This search covers 9 crystals that contain arsenic. It looks for a band gap of 0.175 eV, within 0.040 eV. Each run is a PBEsol+D3 calculation in GPAW 26.7.0 for a single candidate. For each candidate, the formation energy was calculated earlier. The table below collects these values.

| candidate | structure | formation energy (eV/atom) |
|---|---|---|
| CsNa2As | Heusler | -0.328 |
| AlGaAsP | R3m | -0.405 |
| Al2Ga4As3P3 | P1 | -0.384 |
| AlIn2AsP2 | Imm2 | -0.315 |
| AlGa2As3 | Cc | -0.338 |
| AlIn2Sb2As | I-4m2 | -0.118 |
| Al3Sb2As | P3m1 | -0.181 |
| AlSbAs2 | P-4m2 | 0.095 |
| AlGaSbAs | R3m | -0.226 |

Guide for the search: earlier results for crystals that contain arsenic. In these, the band gap is mostly smaller where the formation energy is higher.

Al3Sb2As is calculated first. It gives 0.487 eV. Since the value is too high, AlIn2Sb2As follows. Its formation energy of -0.118 eV/atom is higher. The calculation gives 0.181 eV. The condition is fulfilled by this crystal. No further candidates are examined.